The aim is to find, among 12 crystals that contain oxygen, a crystal whose minimum direct gap is 1.2 eV to within 0.2 eV. Candidates were calculated one after another using HSE06 in VASP. The mean atomic mass is available for all candidates and is tabulated here.

\begin{tabular}{lr}
\hline
candidate & mean atomic mass (u) \\
\hline
SrSnO3 (I4/mcm) & 50.87 \\
LaAlAg2O4 (C2/m) & 55.70 \\
Li3VO4 (I-42m) & 16.97 \\
ZnSiO3 (Amm2) & 28.29 \\
MgIn2O4 (spinel) & 45.42 \\
TiO2 (I4\_1/amd) & 26.62 \\
CdPbO3 (R-3) & 73.52 \\
CdSiO3 (R-3) & 37.70 \\
ZnSnO3 (Amm2) & 46.42 \\
Sc6TeO12 (R-3) & 31.02 \\
ZrSO (P4/nmm) & 46.43 \\
ZrAl2PbO6 (R32) & 44.84 \\
\hline
\end{tabular}

Among crystals that contain oxygen, a higher mean atomic mass has in earlier results mostly gone together with a smaller minimum direct gap, and the search makes use of this.

A first calculation on LaAlAg2O4 yields 2.9 eV.

The value lies above the target. CdPbO3, whose mean atomic mass is higher at 73.52 u, is therefore calculated next and gives 1.2 eV.

The result falls within the tolerance, so this crystal is the one that was looked for, and the search ends after two runs.